Finding the pressure that gives Sc2AlGaO6 (R3) a chosen density

Target: a density of 4.775 g/cm³ ± 0.010 g/cm³ for Sc2AlGaO6 (R3). Setting varied: pressure. Method: PBEsol, run in VASP 6.6.1. The accessible settings are limited to 0, 2.5, 5, 7.5 and 10 GPa.

First run: 5 GPa, giving 4.721 g/cm³. The result so far is too low. As pressure raises the density, the search moves to 10 GPa, which yields 4.835 g/cm³. The last two runs give a linear estimate of about 7.4 GPa. At 7.5 GPa, the nearest available setting, the result is 4.779 g/cm³. The result is close enough to 4.775 g/cm³, and the search is complete after three runs.